Let us find the biaxial strain in the (0001) plane at which Si4SnC5 (P3m1) reaches a mean nearest-neighbour distance of 1.9058 Å, to within 0.0004 Å. We try settings one at a time, calculating each with UPET 0.3.1 at the PET-OMAD-S level. The available settings are limited to -0.8, 0, +0.8 and +1.6 %.

As a starting point we take 0 %, which gives 1.9031 Å. The value so far is too low. Since stretching a crystal usually moves its atoms apart, the next setting should be +1.6 %. It gives 1.9085 Å.

From the last two results, a straight line suggests about +0.80 %. So we try +0.8 %, the nearest available setting. The result is 1.9058 Å. The result falls within the tolerance, so the search is finished after three runs.